Here the search runs over 10 crystals that contain copper, seeking a Young's modulus of 92.84 GPa within 2.00 GPa. We compute one candidate at a time, with EAM in LAMMPS.

From earlier calculations, the candidates have these values of volume per atom:

| candidate | volume per atom (Å³) |
|---|---|
| Ti2CuAg (P3m1) | 16.537 |
| Cu3Ag3Au2 (P4mm) | 15.188 |
| CoCu3 (Cu3Au type) | 11.639 |
| Fe2Co5Cu3 (P3m1) | 11.420 |
| Co2CuPt (Pmmm) | 11.920 |
| CoNi2Cu3 (Pmmm) | 11.409 |
| AlCuAg2 (C2/c) | 15.787 |
| Co2CuAg (P2/m) | 13.073 |
| CoNiCu2 (P2/c) | 11.516 |
| AlCuWMo (F-43m) | 15.725 |

We choose with a rule drawn from earlier results for crystals that contain copper: a larger volume per atom mostly means a lower Young's modulus.

The search begins with CoCu3, which gives 146.32 GPa. To bring the value down, we pick AlCuAg2, whose volume per atom of 15.787 Å³ is larger. This yields 105.42 GPa. The value exceeds the target, so we turn to a crystal with a larger volume per atom. For Ti2CuAg, at 16.537 Å³, the result is 91.45 GPa. That matches 92.84 GPa within the tolerance, so this crystal is the one sought, found after three runs.